Share of Cu replaced by Au required for a target density in ZnCu3 (P-6m2)

Calculations with PBE in Quantum ESPRESSO determine the share of Cu replaced by Au at which ZnCu3 (P-6m2) has a density of 8.438 g/cm³, to within 0.400 g/cm³. Runs are available only at 0, 22.2, 44.4, 77.8 and 100 %.

Run 1 at 44.4 % yields 12.244 g/cm³. The value is too high, and one run does not show the direction. A second run at 0 % gives 8.556 g/cm³. This meets the target of 8.438 g/cm³ within tolerance, so no further runs are needed.